**On the share of Mo replaced by Ta at which MoN (WC type) attains a set lattice parameter c**

For MoN (WC type), the share of Mo replaced by Ta is varied until the lattice parameter c equals 2.844 Å within 0.002 Å. All runs use r2SCAN in GPAW. Runs are restricted to the settings 0, 33.3, 66.7 and 100 %.

At 0 %, the first result is 2.838 Å.

The result from the first run, made at one end of the settings, is too low. The search is thus confined to one side, and 33.3 % follows. The value obtained is 2.843 Å. The target of 2.844 Å is met within the tolerance. The search is complete after two runs.